Which of these 12 crystals that contain tin has a mean nearest-neighbour distance of 2.85 Å, give or take 0.04 Å? One candidate at a time, PBEsol calculations in VASP answer that.

Below is the mean atomic mass of each candidate, which is known in advance.

```
candidate          mean atomic mass (u)
Si2Ge3SnPbC (Pm)                     76
Ca3Y3Sn2 (Pmmm)                      78
Ca2SnO4 (I4/mmm)                     38
AuPd2Sn (P4/mmm)                    132
Cd2SnO4 (Pbam)                       58
ScAgSn (P-62m)                       91
CuAg5Sn6 (P-3m1)                    110
SnF2 (P2_12_12_1)                    52
SnSiO4 (P-42_1m)                     35
ZnCu2SnSe2S2 (C2)                    67
CaSn3Se4 (Pm-3m)                     89
GeSn2 (I-4m2)                       103
```

Among crystals that contain tin, a higher mean atomic mass mostly goes with a larger mean nearest-neighbour distance, at least in earlier results. That is a useful guide here.

The first candidate is SnF2, and its mean nearest-neighbour distance comes out as 2.13 Å.

Since the result is below the target, I picked GeSn2, with a higher mean atomic mass of 103 u, and got 2.70 Å.

A straight line through the last two results puts the target at a mean atomic mass of about 116 u. Of those left, CuAg5Sn6 comes nearest (110 u), and it gives 2.74 Å.

The last two results, joined by a straight line, reach the target at a mean atomic mass of about 129 u. So next is AuPd2Sn, with 132 u, giving 2.83 Å.

With that, the search is over, since this crystal meets the target within tolerance.